## Screening tantalum-doped crystals by maximum gap near the Fermi level

Our target is a maximum gap near the Fermi level of 4.0 eV, within 0.1 eV, among 9 tantalum-doped crystals. The maximum gap near the Fermi level is calculated one crystal at a time with PBE in VASP. Here is the change in volume per atom for each candidate, taken from earlier calculations.

```
candidate,crystal structure,defect,change in volume (%)
SnPb2O4,P4_2/mbc,"Ta-doped, cell of 28 atoms",0.269
HfTiO4,I-4m2,"Ta-doped, cell of 30 atoms",1.539
HfWO5,Pmma,"Ta-doped, cell of 28 atoms",1.528
NbO2,I4_1/a,"Ta-doped, cell of 24 atoms",0.056
CsLiTeO4,I-4,"Ta-doped, cell of 28 atoms",1.182
ScNbO4,Pmc2_1,"Ta-doped, cell of 24 atoms",0.027
SrCaW2O8,I-4,"Ta-doped, cell of 24 atoms",-0.172
GeSn3O8,Immm,"Ta-doped, cell of 24 atoms",1.034
Li2TiWO6,R3,"Ta-doped, cell of 40 atoms",0.790
```

Among tantalum-doped crystals, a larger change in volume per atom mostly goes with a smaller maximum gap near the Fermi level, according to earlier results. That helps us pick the next candidate.

Our first calculation, for Ta-doped HfTiO4, gives 2.7 eV. Below the target, so we choose Ta-doped Li2TiWO6, whose change in volume per atom of 0.790 % is smaller, and obtain 2.9 eV. Since the result is below the target, we pick Ta-doped NbO2, with a smaller change in volume per atom of 0.056 %. Result: 1.5 eV. The result for Ta-doped NbO2 moved away from the target, against the rule of thumb, so the change in volume per atom is not all that counts. We carry on with the search. Since the result is below the target, we pick Ta-doped SrCaW2O8, with a smaller change in volume per atom of -0.172 %. Result: 4.0 eV. That matches 4.0 eV within the tolerance, so this crystal is our answer.